The goal is to find, among 10 crystals of the WC type, a crystal with a volume per atom of 17.1 Å³. A deviation of 0.5 Å³ is accepted. The volume per atom of each candidate is computed separately with r2SCAN in VASP.

For every candidate, the mean atomic mass is known in advance. It is listed below.

\begin{tabular}{lr}
\hline
candidate & mean atomic mass (u) \\
\hline
AgAu & 152.4 \\
SiC & 20.0 \\
AgSn & 113.3 \\
FeNi & 57.3 \\
ZrHf & 134.9 \\
TiAl & 37.4 \\
VC & 31.5 \\
ZrTe & 109.4 \\
WB & 97.3 \\
NbAl & 59.9 \\
\hline
\end{tabular}

Earlier results indicate a rule for crystals of the WC type. Those with a higher mean atomic mass mostly show a larger volume per atom. The search relies on this rule. The search begins with FeNi, which gives a volume per atom of 11.1 Å³. Too low, so we move to a higher mean atomic mass. The candidate is ZrTe, at 109.4 u. The calculation yields 24.3 Å³. Too high, so we move to a lower mean atomic mass. The candidate is NbAl, at 59.9 u. The calculation yields 17.2 Å³. This matches the target of 17.1 Å³ within the tolerance. It is the crystal that was sought.